## Screening single layers by electron affinity

This part looks for a crystal among 8 single layers whose electron affinity is 3.78 eV, with a tolerance of 0.05 eV. Candidates are calculated one after the other with PBE, using GPAW 26.7.0. The crystal structures used here had been relaxed beforehand with a different method, rVV10. The following table shows the band gap of the candidates, which is known from earlier calculations.

| candidate | band gap (eV) |
|---|---|
| WTe2 | 1.0 |
| WSe2 | 1.5 |
| CrSiTe3 | 0.6 |
| GeS | 1.7 |
| AlN | 2.9 |
| MoSe2 | 1.4 |
| MoTe2 | 1.0 |
| MnCl3 | 0.6 |

Earlier results for single layers show that those with a larger band gap mostly have a lower value of the electron affinity. This was used to guide the choice of candidates.

Starting with CrSiTe3, the electron affinity comes out as 4.43 eV.

Since the result is above the target, a crystal with a larger band gap is chosen next. This is MoTe2, whose band gap is 1.0 eV, and it gives 3.79 eV.

Since this lies within the tolerance, this crystal is the one being searched for.